Which of 12 crystals that contain aluminium has a mean nearest-neighbour distance of 2.53 Å, to within 0.03 Å? The mean nearest-neighbour distance is obtained candidate by candidate from PBE calculations in the unnamed plane-wave code.

The table below lists the candidates together with their known mean atomic mass.

```
candidate                  mean atomic mass (u)
AlCu3 (Fm-3m)                                54
LaLuSc2Al4O12 (C2/m)                         35
AlFe2BiO6 (R3)                               44
AlSb (zinc blende)                           74
La2AlBiO6 (P4/mmm)                           61
AlIn5Sb4AsN (Pm)                             98
AlIn5SbAs3PN (P1)                            83
AlGa2InSe6 (Cm)                              76
AlMo (Cmmm)                                  61
Al2Ga2AsP3 (Amm2)                            45
AlSbO3 (cubic perovskite)                    39
TaNbAl2Pb4O12 (I4/mmm)                       67
```

For crystals that contain aluminium, previous results show a larger mean nearest-neighbour distance in most cases where the mean atomic mass is higher. This relation directs the search.

The initial calculation, for LaLuSc2Al4O12, yields 1.93 Å.

This is too low, so a crystal with a higher mean atomic mass is taken next: AlGa2InSe6, whose mean atomic mass is 76 u. It gives 2.47 Å.

Following a straight line through the two most recent results leads to a mean atomic mass near 81 u. The next candidate is therefore AlIn5SbAs3PN, at 83 u, giving 2.39 Å.

The calculation for AlIn5SbAs3PN contradicts the rule of thumb, moving the result away from the target. Other factors besides the mean atomic mass play a role, and the search continues. As the result falls short of the target, the next candidate has a higher mean atomic mass. This is AlIn5Sb4AsN, at 98 u, which gives 2.54 Å.

With its result inside the tolerance, this crystal is the one sought, and no further candidates are examined.